# Matching a wanted density within crystals of space group R3m that contain nitrogen: a computational search

Among 8 crystals of space group R3m that contain nitrogen, we look for a density of 4.3 g/cm³, allowing 0.3 g/cm³. Candidates are calculated one after another with PBE in SIESTA. Each candidate's mean atomic mass is already available, as shown below.

```
candidate  mean atomic mass (u)
ZrHf2N2                      95
B2PN                         17
Ga4AsN3                      49
GeSnN2                       55
Sc2AlInN4                    36
AlGa4As4N                    62
SiGe4SnN8                    39
TaVCN                        64
```

For crystals of space group R3m that contain nitrogen, earlier results suggest that the density is mostly higher where the mean atomic mass is higher, and the search follows this trend.

SiGe4SnN8 comes first, and its density is 6.0 g/cm³.

To bring the value down, the search moves to a lower mean atomic mass and takes B2PN (17 u), which gives 3.1 g/cm³.

Since the value falls short, we try Sc2AlInN4, whose mean atomic mass is higher at 36 u. It gives 5.3 g/cm³.

After three runs, the search ends without a match. The results so far, together with the rule guiding the search, place the wanted mean atomic mass between 17 u and 36 u, but none of the untried candidates falls in that range. The closest result was that of Sc2AlInN4, at 5.3 g/cm³.